The search covers 14 films with (110) faces. Target: an electron affinity of 4.08 eV, within 0.08 eV. Each run is one WC calculation in SIESTA for one candidate. The crystal structures were relaxed beforehand with PBEsol. Each candidate's band gap has been calculated before. The values are listed below.

```
candidate,crystal structure,film,band gap (eV)
GaN(110),zinc blende,14.6 Å,1.63
GaCuTe2(110),I-42d,6.4 Å,0.27
TiRhAs(110),–,"8 Å, As at the surface",0.17
In2PN(110),Pmc2_1,16.6 Å,0.42
In2SbAs(110),–,"9 Å, Sb at the surface",0.73
ZrHfO4(110),I4_1/a,3.6 Å,3.65
MgSiAs2(110),I-42d,10.5 Å,0.93
HgS(110),zinc blende,6.3 Å,1.23
SnC(110),zinc blende,"10.7 Å, H-capped",1.75
Ge3Sn(110),C2/m,"8.0 Å, H-capped",1.13
AlAs(110),zinc blende,14.1 Å,0.77
In2AsN(110),–,"9 Å, N at the surface",0.21
Sc2Si2O7(110),C2/m,5.1 Å,3.68
SiGe(110),zinc blende,"5.9 Å, H-capped",1.54
```

Earlier results for films with (110) faces show that a larger band gap mostly goes with a smaller electron affinity. This guides the choice.

The first candidate is GaCuTe2(110). Its electron affinity comes out at 4.60 eV.

The result is above the target. Next: a crystal with a larger band gap, namely HgS(110) (1.23 eV). Result: 4.10 eV.

This is the crystal we wanted. It took two runs.